### Finding the strain along [001] under uniaxial stress that gives ZrC (rock salt) the right density

The aim here is to find the strain along [001] under uniaxial stress at which the density of ZrC (rock salt) reaches 6.476 g/cm³, within 0.010 g/cm³. Calculations with PET-MAD-S 1.6 in UPET 0.3.1 provide the answer. Runs are available at 0, +1.5, +3 and +4.5 % and at no other settings.

At 0 %, the opening run comes out at 6.505 g/cm³. It is known that stretching a crystal usually lowers its density. Since the value found so far is too high, the search shifts accordingly to +1.5 %, where the result is 6.440 g/cm³. No available setting delivers the target of 6.476 g/cm³ within the tolerance. It lies between the results of the neighbouring settings 0 % and +1.5 %, of which 0 % is closer at 6.505 g/cm³. Drawing a straight line between those two results suggests the target would be met at around +0.7 %.